## Finding the biaxial strain in the (0001) plane that gives V2WMoS8 (P-6m2) a set maximum atomic spin moment

Find, with RPBE in GPAW 26.7.0, the biaxial strain in the (0001) plane that gives V2WMoS8 (P-6m2) a maximum atomic spin moment of 0.665 μB within 0.004 μB. Before these calculations, the structures were relaxed using rev-vdW-DF2. Runs can be made at -1.5, -0.75, 0, +0.75 and +1.5 % only.

The run at 0 % comes out at 0.722 μB. This is too high. To find the direction, a second run at -0.75 % gives 0.699 μB. Drawing a straight line through the last two results gives roughly -1.86 %. The closest setting, -1.5 %, yields 0.668 μB. This matches 0.665 μB within the tolerance. The search ends after three runs.

Each run described so far appears below, first to last.

| strain (%) | max. spin moment of an atom (μB) |
|---|---|
| 0 | 0.722 |
| -0.75 | 0.699 |
| -1.5 | 0.668 |